This search aimed to find, among 10 crystals of space group P3m1, one whose bulk modulus came within 6.0 GPa of 222.8 GPa. Each candidate was calculated in turn with PET-OMAD-S using UPET.

The volume per atom of each candidate was already known from earlier calculations and is listed below.

| candidate | volume per atom (Å³) |
|---|---|
| Nb6WAs5C2 | 15.10 |
| GeSn | 28.70 |
| AlBSbP | 19.19 |
| ZrSi3Ge3C | 19.64 |
| AlIn4BAs6 | 24.91 |
| Ga2BAs3 | 19.55 |
| WSi3C4 | 10.93 |
| Ga3BiSbP | 26.47 |
| Ge11Sn | 23.75 |
| Al5InP3N3 | 15.65 |

Among crystals of space group P3m1, earlier results had shown that a larger volume per atom was mostly accompanied by a lower bulk modulus. I used this to choose the next candidate. The first candidate was Al5InP3N3, whose bulk modulus came out as 108.0 GPa. The value fell short of the target, and WSi3C4, whose volume per atom of 10.93 Å³ was smaller, was calculated next. It gave 220.2 GPa. This was the crystal that had been sought, and the search ended there.